The question was which of these 12 crystals of space group Imm2 reaches a formation energy of -1.88 eV/atom, give or take 0.08 eV/atom. I worked through them one by one with PBE in CP2K 2026.2. Earlier calculations give the volume per atom for each candidate, as follows:

```
candidate   volume per atom (Å³)
ScAlGaN3                   10.01
SiGe7Sn2                   26.02
Zn3Cd4Te7                  33.47
LuAlGaN3                   10.82
Ta2AsP                     16.72
HfSi2GeO8                   9.70
Al2GaSb3                   30.35
SnSiO4                     21.47
Si2GeSnO8                   9.71
ZrHfNb2WN5                 11.09
Nb3AsP2                    16.73
In2BSb2P                   26.65
```

From what we already know about crystals of space group Imm2, a higher formation energy usually comes with a larger volume per atom. That guided the next pick. I began with Nb3AsP2 and found a formation energy of -0.91 eV/atom. Too high. Next I took HfSi2GeO8, whose volume per atom is smaller (9.70 Å³), and got -2.43 eV/atom. A straight line through the last two results puts the target at a volume per atom of about 12.24 Å³. Of the crystals left, ZrHfNb2WN5 comes nearest (11.09 Å³), and it gave -1.17 eV/atom. The result exceeded the target, and a candidate with a smaller volume per atom was chosen, ScAlGaN3 at 10.01 Å³. This gave -1.02 eV/atom. The result for ScAlGaN3 moved away from the target, against the rule of thumb, so the volume per atom clearly isn't all that counts. I carried on with the search. As the value is too high, the search moved to a smaller volume per atom, taking Si2GeSnO8 (9.71 Å³). The outcome was -1.90 eV/atom. That makes this the crystal I was after, matching -1.88 eV/atom closely enough.